Calculations with PBE+D3, carried out in CP2K, were used to determine the pressure at which the lattice parameter a of AuSbS2 (C2/m) equals 6.882 Å within 0.002 Å. The search is restricted to the computed settings, namely 0, 0.5, 1 and 1.5 GPa.

The run at 0 GPa, the first of the series, gives 6.915 Å.
As pressure usually shortens the lattice parameters, and the value obtained so far was too high, the search continued with 0.5 GPa. The result was 6.896 Å.
On a straight line through the last two results, the target lies at approximately 0.87 GPa. At 1 GPa, the closest available setting, the value is 6.882 Å.
With this result the target of 6.882 Å is met within the tolerance, and the search ends.